Screening crystals of space group C2/m that contain oxygen for a target shear modulus

We have 12 crystals of space group C2/m that contain oxygen and want the one whose shear modulus is 81.97 GPa, give or take 3.00 GPa. Each candidate is calculated separately with MACE-MPA-0 in MACE 0.3.16.

The volume per atom of every candidate is available from previous calculations, listed below.

| candidate | volume per atom (Å³) |
|---|---|
| ZrGeO4 | 13.5 |
| LaLuSc2Al4O12 | 11.4 |
| HfGeO4 | 13.1 |
| V3IrO8 | 10.6 |
| Mg3Zn2O5 | 9.9 |
| NaScSn2O6 | 14.7 |
| Sr6Si2SO | 29.5 |
| Ba2SnPbO6 | 15.5 |
| Ba2LaNbO6 | 16.7 |
| Li4MgPbO4 | 12.1 |
| Zr2TiSiO8 | 11.2 |
| LiAg3Rh2O6 | 12.9 |

Earlier results for crystals of space group C2/m that contain oxygen show that those with a larger volume per atom mostly have a lower shear modulus. That is a useful guide when choosing the next candidate. The calculation for Ba2SnPbO6, the first candidate, gives 45.47 GPa. We are below the target, so I chose Mg3Zn2O5, which has a smaller volume per atom (9.9 Å³). The calculation gives 88.35 GPa. Drawing a straight line through the last two points, the target sits near a volume per atom of 10.7 Å³. The closest remaining crystal is V3IrO8, at 10.6 Å³, which gives 81.23 GPa. So this crystal is the one, found after three runs.